Question: which of the 12 crystals of three elements has an elastic constant C11 of 248.7 GPa, within 9.0 GPa? The elastic constant C11 is calculated with rev-vdW-DF2 in VASP 6.6.1, one candidate at a time. The table lists the mean nearest-neighbour distance of each candidate as obtained in earlier calculations.

| candidate | mean nearest-neighbour distance (Å) |
|---|---|
| TaPtSe4 (P-3m1) | 2.57 |
| In2SeS (R3m) | 2.61 |
| PbTiO3 (P4mm) | 2.01 |
| ZrSiC2 (P-6m2) | 2.03 |
| WSeS (R3m) | 2.46 |
| TaCrS4 (P-6m2) | 2.39 |
| Hg2ICl (I4mm) | 2.60 |
| MnH2O2 (P-3m1) | 1.22 |
| MoTeS (P6_3mc) | 2.53 |
| GePbBr6 (P312) | 2.59 |
| GeSnO2 (P4/nmm) | 2.16 |
| LaTeCl (P6_3mc) | 3.01 |

Among crystals of three elements, a larger mean nearest-neighbour distance has mostly gone with a lower elastic constant C11 in earlier results. The choice of candidate follows this trend. First candidate: WSeS, with an elastic constant C11 of 216.8 GPa. Below the target, so the choice moves to a smaller mean nearest-neighbour distance. TaCrS4 (2.39 Å) gives 194.9 GPa. With TaCrS4, the result moved away from the target. The rule of thumb fails here, so mean nearest-neighbour distance is not the only factor. The search continues. Since the last result is too low, the next candidate has a smaller mean nearest-neighbour distance: ZrSiC2, at 2.03 Å, giving 249.3 GPa. The target is 248.7 GPa, and this crystal meets it. Total: three runs.